Of 10 crystals that contain calcium, which reaches a maximum zone-centre phonon frequency without LO shift of 415 cm⁻¹ (tolerance 30 cm⁻¹)? Each candidate is calculated in turn with PET-OMat-S in UPET 0.3.1.

Known bulk modulus per candidate, taken from previous calculations:

```
candidate     structure  bulk modulus (GPa)
CaCdSn2          P4/mmm                  41
CaHfAg2Sn4       P4/mmm                  57
Ca2AsBr           P-6m2                  31
CaGeP2             P3m1                  39
Ca2MgCdPd          Imm2                  40
Ca2CdPd            Amm2                  36
Ca4Mn2Ga2O11     P4/mmm                 136
CaPtB2O6            R-3                 120
CaCdO2            P-4m2                  82
Ca2TiNiO6        P4/mmm                 138
```

The choice of candidate relies on earlier results for crystals that contain calcium, in which a higher bulk modulus mostly came with a higher maximum zone-centre phonon frequency without LO shift. Run 1: CaHfAg2Sn4. Result 193 cm⁻¹. A higher bulk modulus should raise the result. Candidate CaCdO2 (82 GPa) gives 430 cm⁻¹. That matches the target within tolerance. The search ends with this crystal.